We search for the strain along [111] under uniaxial stress at which the volume per atom of ScAl2 (cubic Laves) reaches 17.619 Å³ within 0.020 Å³, computing each run with PET-OMAD-S in UPET 0.3.1. Runs are possible only at -1.5, -0.75, 0, +0.75 and +1.5 %, and the search therefore stays within this set.

We start at 0 % and obtain 17.761 Å³. So far the value is too high. We know that stretching a crystal usually gives it more volume. The next run therefore uses -0.75 % and returns 17.683 Å³. A linear estimate from the last two runs places the target near -1.37 %. We run at -1.5 %, the closest setting available, and obtain 17.606 Å³. The result meets the target of 17.619 Å³ within the tolerance, so the search stops here.